The task was to find the strain along [100] under uniaxial stress that brought the volume per atom of Nb2WMo (Cmm2) to 16.95 Å³, within 0.01 Å³. Calculations were done with PBE in VASP. Only the settings -0.8, 0, +0.8 and +1.6 % were accessible to the calculations.

At +0.8 %, the first result was 16.97 Å³. The result so far was too high. It is known that stretching a crystal usually gives it more volume, so -0.8 % was chosen next and gave 16.86 Å³. The results at -0.8 % and +0.8 % bracketed the target. A run at 0 %, between the two, gave 16.91 Å³. No available setting reached the target of 16.95 Å³ within the tolerance. It lay between the results for the neighbouring settings 0 % and +0.8 %, of which +0.8 % was closer at 16.97 Å³. Drawing a straight line between the two gave about +0.53 %.